# Biaxial strain in the (0001) plane needed for MgZnO2 (P3m1) to reach a target volume per atom

For MgZnO2 (P3m1), the biaxial strain in the (0001) plane was sought at which the volume per atom equalled 12.357 Å³ to within 0.010 Å³. All runs used PBE in VASP 6.6.1. The available runs covered 0, +0.5, +1 and +1.5 %, and nothing in between or beyond.

At 0 %, the initial run yielded 12.278 Å³. Because stretching a crystal usually gives it more volume, and because the value so far was too low, the search continued with +0.5 %. This run gave 12.335 Å³. The result moved toward the target without reaching it. The search continued to +1 %, which gave 12.390 Å³. Between the neighbouring settings +0.5 % and +1 % the result crossed 12.357 Å³, but no available setting came within the tolerance. The best result was 12.335 Å³, from +0.5 %. A linear estimate placed the crossing near +0.70 %.

All runs from the steps above were collected in the table below, earliest first.

| strain (%) | volume per atom (Å³) |
|---|---|
| 0 | 12.278 |
| 0.5 | 12.335 |
| 1 | 12.390 |